Among 11 crystals of three elements, the aim is to find one whose minimum direct gap equals 4.945 eV to within 0.100 eV. Candidates are calculated one after another with PBE0 in the unnamed plane-wave code. Before these calculations, all structures were relaxed with PBEsol.

Each candidate's mean atomic mass is known in advance and appears in the following table.

```
candidate         mean atomic mass (u)
Li2Nb4O11 (C2/m)                 33.03
Hf3SnO8 (Amm2)                   65.18
GaIn3O6 (R3)                     51.02
Ga2InAs3 (P3m1)                  79.84
MgZnSe2 (R3m)                    61.91
MgSiN2 (I-42d)                   20.10
SiGeO4 (I4_1md)                  27.45
Mg2GeO4 (P-3m1)                  26.46
Sc4AlN5 (R-3m)                   27.68
Sr3Bi2O8 (R-3m)                  62.22
GaInO3 (R3c)                     46.51
```

Among crystals of three elements, a higher mean atomic mass mostly goes with a smaller value of minimum direct gap, according to earlier results. The search makes use of this.

1. First, GaIn3O6 is calculated, giving a minimum direct gap of 3.736 eV.
2. This result is too low, so the next candidate has a lower mean atomic mass: Li2Nb4O11, with 33.03 u. It gives 4.976 eV.

With this result the search for a crystal matching 4.945 eV is complete.